Here the volume per atom of AlInO3 (cubic perovskite) should come out at 9.92 Å³, within 0.02 Å³. The unknown is the pressure. We search for it with PBE runs in Quantum ESPRESSO 7.5. Calculations can be run at 0, 3, 6 and 9 GPa, and at no other setting.

We start at 0 GPa. The result is 10.23 Å³. The result so far is too high. Physics gives a guide here: pressure lowers the volume per atom. Following it, we choose 3 GPa and obtain 10.07 Å³. On a straight line through the last two results, the target lies at about 5.8 GPa. At 6 GPa, the nearest available setting, we get 9.92 Å³. The result falls within the tolerance. No further runs are needed.

The runs above are summarised in the table that follows, in the order in which they were made.

| pressure (GPa) | volume per atom (Å³) |
|---|---|
| 0 | 10.23 |
| 3 | 10.07 |
| 6 | 9.92 |